We are looking for a crystal among 15 crystals that contain indium with a shear modulus of 76 GPa, give or take 3 GPa. Each candidate is calculated in turn with PET-OMAD-S in UPET.

The table below lists the volume per atom for each candidate, as found in earlier calculations.

```
candidate,structure,volume per atom (Å³)
ZrInN2,P4/mmm,12.412
In2PBr,Pmn2_1,26.403
InAlN2,Pmc2_1,12.775
AlIn2As3,I-4m2,26.325
GaInSbN,Pm,21.752
InRh,CsCl type,16.206
In4CuAg,I422,20.498
Sr2VInS6,Pmm2,23.873
AlGaIn4AsP5,Cm,24.022
Sc3Al2InN6,P1,10.502
Ga3InSb4,R3m,30.009
LaIn3Si2,P6/mmm,23.672
In8As7P,Pm,27.895
GaInSe2,P4/mmm,22.469
InBAs2,R3m,20.345
```

Earlier results for crystals that contain indium show that those with a larger volume per atom mostly have a lower shear modulus. We use that to pick the next candidate.

First up is InRh, with a shear modulus of 32 GPa.

To bring the value up, we choose a crystal with a smaller volume per atom, namely Sc3Al2InN6 (10.502 Å³). The result is 119 GPa.

Drawing a straight line through the last two points, the target should be near a volume per atom of 13.321 Å³. We take InAlN2 (12.775 Å³), the nearest one left, and get 76 GPa.

This crystal meets the target of 76 GPa within the tolerance, and the search ends.